## Finding the strain along [0001] under uniaxial stress that gives Se (P3_221) a target band gap

We look for the strain along [0001] under uniaxial stress at which Se (P3_221) has a band gap of 0.45 eV, within 0.02 eV, using LDA calculations in Elk. The geometries come from an earlier relaxation with PBE+D3(BJ). Calculations are available only at the following settings: -2, -1, 0 and +1 %.

Starting at 0 %, the run gives 0.34 eV.
The value is below the target, but the direction is not yet known, so we try +1 %. This gives 0.23 eV.
Drawing a straight line through the last two results puts the target near -1.0 %. At the nearest setting, -1 %, the result is 0.44 eV.
That falls within the tolerance, which ends the search. It took three runs in total.